### Exercise: setting the lattice parameter b of Sc5GaN6 (C2/m) by changing the share of Sc replaced by Al

Here the task is to tune the share of Sc replaced by Al until the lattice parameter b of Sc5GaN6 (C2/m) is 3.0905 Å, within 0.0100 Å. The runs are done with PBEsol in VASP 6.6.1. The available runs cover 0, 20, 60, 80 and 100 %, and no other settings.

Starting at 0 %, we obtain 3.1366 Å. Our first run sat at the end of the range of settings, and its value came out too high. Only settings on one side remain, so we try 60 % next, which gives 2.9995 Å. Fitting a straight line through the last two runs gives about 20 % for the target. The next run is therefore at 20 %, the nearest available setting, and gives 3.0940 Å. That meets the target of 3.0905 Å within the tolerance, and the search ends.